**Searching crystals of space group I4mm for a wanted formation energy**

Among 10 crystals of space group I4mm, we looked for one with a formation energy of -2.4493 eV/atom, within 0.0900 eV/atom. The formation energy was calculated with PBE in Quantum ESPRESSO, candidate by candidate.

The table shows the mean nearest-neighbour distance of the candidates, as found in earlier calculations.

| candidate | mean nearest-neighbour distance (Å) |
|---|---|
| LaInPdO4 | 2.17 |
| Zr2V3C2N3 | 2.07 |
| Zr2Ta3C2N3 | 2.22 |
| TiWO5 | 1.86 |
| AlCoAg | 2.52 |
| HfMoS5 | 2.30 |
| ZrTiPb2O6 | 2.05 |
| BaCaTi2O6 | 2.01 |
| TiTaNb5N7 | 2.17 |
| PdWSi | 2.57 |

Among crystals of space group I4mm, a larger mean nearest-neighbour distance had mostly gone with a higher formation energy in earlier results. We used this to choose.

1. First came AlCoAg. Its formation energy was -0.0788 eV/atom.
2. That was too high. So a crystal with a smaller mean nearest-neighbour distance came next: BaCaTi2O6, with 2.01 Å. It gave -3.0894 eV/atom.
3. This was too low. We picked LaInPdO4, with a larger mean nearest-neighbour distance of 2.17 Å. The result was -1.6912 eV/atom.
4. Fitting a straight line to the last two results gave a mean nearest-neighbour distance of about 2.08 Å. The next run was on Zr2V3C2N3, with 2.07 Å. The value was -0.9050 eV/atom.
5. The value for Zr2V3C2N3 went the wrong way. Mean nearest-neighbour distance did not explain everything. We kept searching. Since the value is too high, the next crystal should have a smaller mean nearest-neighbour distance. The choice is ZrTiPb2O6, at 2.05 Å, and it yields -2.3915 eV/atom.

That was within the tolerance, so this crystal was the one sought. No more crystals were tried.